Which strain along [001] under uniaxial stress brings the density of Nb5Co4W (P4/mmm) to 10.272 g/cm³, within 0.005 g/cm³? SOGGA calculations in VASP are made at several settings to find out. Runs are available only at -0.75, 0, +0.75 and +1.5 %.

The run at +0.75 % comes first and gives 10.302 g/cm³.

So far the value was too high. The next setting, +1.5 %, lies on the side indicated by the fact that stretching a crystal usually lowers its density. Its result was 10.272 g/cm³.

This lies within the tolerance of the target, so the search ends.